Identification of a crystal with a specified longitudinal speed of sound among crystals that contain zirconium

For 12 crystals that contain zirconium, the task is to find one whose longitudinal speed of sound equals 7.34 km/s within 0.10 km/s, by calculating the longitudinal speed of sound of single candidates in the unnamed code with PBEsol.

The table below lists the candidates together with their mean atomic mass, which is available beforehand.

```
candidate	structure	mean atomic mass (u)
Zr2HfCN2	P-3m1	67
Sr2ZrPdO6	Fm-3m	47
Zr3WSi2	Fmm2	86
ZrCrN2	P4/mmm	43
ZrHfAlN3	I4mm	56
ZrVC	R3m	51
Zr2Ta2CN	P3m1	95
ZrO2	fluorite	41
ZrHfS4	I-4m2	66
Zr3HfN4	P4/mmm	64
Zr3Mo2	R-3m	93
Zr5TiO6	P-6	50
```

Among crystals that contain zirconium, a higher mean atomic mass has mostly been found together with a lower longitudinal speed of sound in earlier results, and the search is guided accordingly. ZrCrN2 was calculated first and yielded 8.19 km/s. To bring the value down, the search moved to a higher mean atomic mass: ZrHfAlN3, with 56 u, gave 7.68 km/s. Since the value was above the target, Zr3HfN4 was tried next, with a higher mean atomic mass of 64 u. The result was 7.40 km/s. The result lies within the tolerance, and the crystal is taken as the one that was looked for.